### Finding the shear strain between [010] and [100] that gives BaTiO3 (Amm2) a desired minimum direct gap

Calculations with mTASK in VASP 6.6.1 are used to determine the shear strain between [010] and [100] at which BaTiO3 (Amm2) reaches a minimum direct gap of 3.863 eV, allowing a deviation of 0.009 eV. The crystal structures used in these calculations had previously been relaxed with HSE06. Calculations are available only at 0, +1.5, +3 and +4.5 %, so the answer can be given only in terms of these settings.

The first run, at 0 %, gives 3.890 eV. The opening run used a setting at the limit of the range, and its value turned out to be too high. This left only one side of the range open, so the search moved on to +1.5 %, where the value was 3.881 eV. Drawing a straight line through the two most recent runs places the target at roughly +4.5 %, so the next run is made at the nearest available setting, +4.5 %, and gives 3.775 eV. With the target lying between the values found at +1.5 % and +4.5 %, the search continues at +3 %, between these two settings, where the result is 3.834 eV. The search ends without a setting that meets the tolerance. The target of 3.863 eV lies between the results at the neighbouring settings +1.5 % and +3 %, yet neither comes close enough, the nearer being +1.5 % with 3.881 eV. A straight line between the two results would reach the target at about +2.1 %.